At which biaxial strain in the (001) plane does the density of NaCl (rock salt) come to 2.20 g/cm³, within 0.01 g/cm³? I answered this with calculations using optB88-vdW in VASP. Only -1.5, -0.75, 0, +0.75 and +1.5 % can be used as settings.

The first run, at 0 %, gives 2.22 g/cm³. I found the value to be too high. As stretching a crystal usually lowers its density, the next setting to try was +1.5 %, and it gave 2.16 g/cm³. A linear estimate from the last two points gives about +0.50 %, so I chose the nearest available setting, +0.75 %. This yields 2.19 g/cm³. This falls within the tolerance, which ends the search after three runs.

The following table gives the complete sequence of runs described above.

| strain (%) | density (g/cm³) |
|---|---|
| 0 | 2.22 |
| 1.5 | 2.16 |
| 0.75 | 2.19 |